Finding a specified shear modulus among crystals of space group P-3m1 that contain iridium

Aim of this experiment: find, among 12 crystals of space group P-3m1 that contain iridium, one with a shear modulus of 48.6 GPa (tolerance 4.0 GPa). Method: MACE-MPA-0 in MACE, one candidate after the other. The following table gives, for each candidate, the mean nearest-neighbour distance as found in earlier calculations.

| candidate | mean nearest-neighbour distance (Å) |
|---|---|
| AlIr2Si2 | 2.416 |
| Al3Co2Ir | 2.491 |
| Al3CoIr2 | 2.542 |
| Rb4CuIrC4 | 2.164 |
| CoIr2Si6 | 2.383 |
| In3Ir2 | 2.738 |
| Rb4AuIrC4 | 2.181 |
| TiAl3Ir2 | 2.628 |
| Ir2RuSi6 | 2.459 |
| Al3RhIr2 | 2.599 |
| NiCu3Ir2 | 2.569 |
| Co2IrSi6 | 2.319 |

Previous results for crystals of space group P-3m1 that contain iridium suggest a rule we can use here: a larger mean nearest-neighbour distance mostly comes with a higher shear modulus. We pick candidates accordingly.

1. We begin with Rb4CuIrC4. Result: 16.5 GPa.
2. We are below the target and go to a larger mean nearest-neighbour distance: the calculation for Co2IrSi6, with a mean nearest-neighbour distance of 2.319 Å, yields 47.5 GPa.

The search is complete: this is the crystal we were after, found after two runs.